**Which biaxial strain in the (111) plane gives AlSb (zinc blende) the wanted volume per atom**

To find the biaxial strain in the (111) plane at which AlSb (zinc blende) has a volume per atom of 28.672 Å³ (within 0.080 Å³), I ran PBEsol calculations in Quantum ESPRESSO. The set of possible settings is fixed: -1.2, 0, +1.2 and +2.4 %.

A first calculation at +1.2 % returns 29.658 Å³. So far the value is too high. The next setting follows from the fact that stretching a crystal usually gives it more volume, which points to -1.2 %. Its result is 28.649 Å³. With 28.649 Å³ at -1.2 %, the target of 28.672 Å³ is met. The search took two runs. The runs, interpolated, place exactly 28.672 Å³ at around -1.15 %.